## Finding the right share of Mn replaced by V for the density of Mn2AlB2 (Cmmm)

At what share of Mn replaced by V does the density of Mn2AlB2 (Cmmm) reach 5.97 g/cm³, within 0.05 g/cm³? Calculations with PBEsol in VASP answer the question. The calculations could be run only at 0, 25, 50, 75 and 100 %.

At 100 %, the first calculation yields 4.97 g/cm³. The first result, from an end of the range, was too low. All remaining settings lie on one side of it. The next choice is 50 %. That run returns 5.47 g/cm³. The change went the right way without arriving. So the next run moves on to 0 %. It returns 5.96 g/cm³. It lies within the tolerance of the target. No further run is needed.